The question here is at which biaxial strain in the (001) plane the minimum direct gap of Ba2TiPbO6 (Fm-3m) reaches 1.377 eV, within 0.020 eV. We answer it with PBEsol calculations in VASP. Runs can be done at 0, +1, +2 and +3 %, but not at any setting in between or beyond.

A first calculation at +1 % yields 1.529 eV. Since the result is too high and the direction is not yet known, we make a second run at 0 %. The result is 1.641 eV. A straight line through the last two runs reaches the target at about +2.4 %. The nearest available setting is +2 %, which gives 1.421 eV. The direction was right, but the step fell short. Continuing to +3 % gives 1.316 eV. Between +2 % and +3 %, two neighbouring settings, the result crosses the target of 1.377 eV, yet neither result is close enough to count. The best we can offer is +2 %, which gives 1.421 eV. Linear interpolation places the target near +2.4 %.